The question addressed was at what pressure the volume per atom of CaIrO3 (Cmcm) would be 10.7 Å³, with a tolerance of 0.1 Å³. It was answered by a series of PBE calculations in VASP. Only the settings 0, 4, 8, 12 and 16 GPa were accessible to the calculations.

The initial setting was 4 GPa, for which 11.4 Å³ was obtained. The current value was too high, and because pressure lowers the volume per atom, the search turned to the side this implied. At 12 GPa the result was 10.9 Å³. Drawing a straight line through the two most recent results gave an estimate of about 15.2 GPa. At 16 GPa, the nearest setting available, the value was 10.7 Å³. The value was within the tolerance, so the search concluded after three runs.